## Reaching a target volume per atom for HfCdCu2O4 (C2/m) by adjusting the biaxial strain in the (001) plane

The target is a volume per atom of 14.880 Å³ for HfCdCu2O4 (C2/m). A deviation of up to 0.010 Å³ is acceptable. We change the biaxial strain in the (001) plane and calculate with MACE-MPA-0 in MACE 0.3.16. Only the following settings can be chosen for a run: 0, +1, +2 and +3 %.

We begin at 0 %. The first run gives 14.779 Å³. The current value is too low. Here the physics helps, since stretching a crystal usually gives it more volume. The next setting is therefore +1 %. It gives 14.885 Å³. This is within the tolerance. So the search stops here.